I want to find the pressure at which the density of LiBS2 (R3m) reaches 2.43 g/cm³, within 0.01 g/cm³, using SevenNet-l3i5 calculations in SevenNet 0.13.0. I can only run the calculations at 0, 2, 4, 6 and 8 GPa.

I started at 0 GPa and got 2.28 g/cm³. The current value is too low, and pressure raises the density. That points me to 4 GPa, which came out at 2.43 g/cm³. Close enough to 2.43 g/cm³. Search done.